For Bi4AsIO4 (C2/m), which strain along [100] under uniaxial stress brings the mean nearest-neighbour distance to 2.446 Å, within 0.001 Å? We calculate it with PBEsol, using VASP. The settings we can actually compute are 0, +0.75, +1.5 and +2.25 %, and no others.

Starting from +1.5 %, we obtain 2.451 Å.
We are too high at the moment. We know that stretching a crystal usually moves its atoms apart. That points to +0.75 %, which gives 2.449 Å.
Fit a straight line to the last two results and the target lands at roughly -0.37 %. At 0 %, the nearest setting, we get 2.446 Å.
That is within the tolerance, so the search stops here.